Calculations with PBEsol in GPAW determine at which biaxial strain in the (001) plane the density of states near the Fermi level of VW (Cmmm) comes to 0.905 states/eV per atom within 0.003 states/eV per atom. The geometries stem from an earlier relaxation at the PBE level. The available settings are limited to -4.5, -3, -1.5 and 0 %.

Our starting point is 0 %, with a result of 0.913 states/eV per atom. Because the first run already sits at the end of the available range and its result is too high, the search continues on the one remaining side with -1.5 %, which yields 0.905 states/eV per atom. This lies within the tolerance of the target, and the search ends here.